For NiRuSi2 (P2_1), we searched for the biaxial strain in the (100) plane yielding a density of 7.28 g/cm³ within 0.01 g/cm³, with each run calculated at the PBE level in the unnamed plane-wave code. Runs can be carried out only at -0.8, 0, +0.8 and +1.6 %, with no intermediate settings.

The search starts at +0.8 % with a result of 7.22 g/cm³.
With the current value too low, the choice of the next setting follows from the fact that stretching a crystal usually lowers its density. Accordingly, −0.8 % is calculated next and yields 7.34 g/cm³.
The linear estimate based on the last two runs is about 0.00 %, and the closest setting that can be used, 0 %, gives 7.28 g/cm³.
With this result inside the tolerance, the search stops, having taken three runs in total.